Searching among crystals of three elements for a target minimum direct gap

The target is a minimum direct gap of 4.5 eV, within 0.2 eV, among 16 crystals of three elements. Calculations with mBJ in VASP 6.6.1 were done for one candidate at a time. Before these calculations, the structures were relaxed using a different method, PBEsol.

Below is a table of the candidates with their mean atomic mass, which is already known.

```
candidate  structure  mean atomic mass (u)
ScGa3O6           R3                 35.01
ScAl3O6           Pm                 22.19
MgZnO2            Cm                 30.42
Ga5CuSe8       P-42m                 74.57
Zn3SeS2        I-4m2                 56.54
TiMnO3           R3c                 30.16
SrSb2O6        P-31m                 47.46
Zn2CdO3        I-4m2                 48.53
Zr3TiO8         R-3m                 37.46
CaSb2O6        P-31m                 42.18
InAgO2          R-3m                 63.67
OsSnO         Pmn2_1                108.31
LiAsO3          R-3c                 25.97
InAlN2        Pmn2_1                 42.45
SiGe3O8         P2/m                 31.16
CdPO3             R3                 38.28
```

For crystals of three elements, earlier results suggest that a higher mean atomic mass usually goes with a smaller minimum direct gap. This trend helped to decide which candidate to try next.

First, MgZnO2 was calculated, and the result is 3.8 eV. The value is below the target, so the next candidate has a lower mean atomic mass. This is ScAl3O6 (22.19 u), which gives 5.4 eV. Based on a straight line through the last two results, the mean atomic mass needed is about 26.82 u. The closest remaining candidate is LiAsO3 (25.97 u), giving 4.4 eV. Since this is within the tolerance, the search ended here with the crystal that was being looked for, having needed three runs.